## On the pressure required for a prescribed lattice parameter a of Mg4CBr4 (I4/mmm)

The question addressed here is at which pressure the lattice parameter a of Mg4CBr4 (I4/mmm) reaches 4.7266 Å, within 0.0070 Å. It is answered by PBE+D3 calculations in SIESTA 5.4.2. The available runs are restricted to 0, 1.5, 3 and 6 GPa, and no intermediate settings can be computed.

A first calculation at 3 GPa gives 4.6863 Å. The current value is too low. It is known that pressure usually shortens the lattice parameters. The search therefore moves to 0 GPa, which yields 4.7632 Å.

Linear estimation from the last two results places the target near 1.4 GPa. The closest setting available is 1.5 GPa, where the value is 4.7222 Å. The result is within the tolerance, so the search is complete after three runs.